The goal here is to find, among 13 crystals that contain chlorine, a crystal with a density of 4.63 g/cm³, within 0.08 g/cm³. Each candidate is calculated separately with PET-OMAD-S in UPET.

Before the search begins, the mean atomic mass is known for every candidate. The table lists these values.

\begin{tabular}{lr}
\hline
candidate & mean atomic mass (u) \\
\hline
Na3As2PCl2 (Fmm2) & 40.1 \\
Li2HClO (Pnma) & 13.3 \\
SrTaP2Cl (Ima2) & 73.2 \\
Rb4Br3Cl (Pm-3m) & 77.1 \\
Ca4Cd4As3PCl4 (P-6m2) & 63.0 \\
RbLaCl4 (R-3m) & 61.0 \\
Cs2GeI3Cl3 (R3m) & 91.7 \\
CsPbBr2Cl (P4/mmm) & 107.1 \\
Ca2AsCl (R-3m) & 47.6 \\
Ba5Br8Cl2 (P4/n) & 93.1 \\
Cs3Br2Cl (P-3m1) & 99.0 \\
LiCuBrCl (P3m1) & 46.5 \\
K2ICl (P4/mmm) & 60.1 \\
\hline
\end{tabular}

We can narrow the search with a trend seen in earlier results for crystals that contain chlorine: those with a higher mean atomic mass mostly also have a higher density.

For RbLaCl4, the first candidate, the calculated density is 3.27 g/cm³.

Since the result is below the target, we look for a higher mean atomic mass. Cs3Br2Cl, at 99.0 u, gives 4.49 g/cm³.

From a linear estimate, a mean atomic mass of about 103.4 u should hit the target. Of the remaining crystals, CsPbBr2Cl is closest at 107.1 u, and its result is 4.59 g/cm³.

The search ends here, as this crystal matches what we were looking for.